The aim of this search is to find the strain along [100] under uniaxial stress at which the density of TaTe2 (C2/m) reaches 9.463 g/cm³, within 0.010 g/cm³. Each run is a PBE+D3(BJ) calculation in VASP 6.6.1. Calculations are possible at -2, -1, 0, +1 and +2 %. Settings in between these values are not covered.

Starting at 0 %, the calculation returns 9.572 g/cm³.

So far the value is too high. It is known that stretching a crystal usually lowers its density, and this points to +2 % as the next setting. The run there returns 9.462 g/cm³. This value matches 9.463 g/cm³ within the tolerance, which ends the search.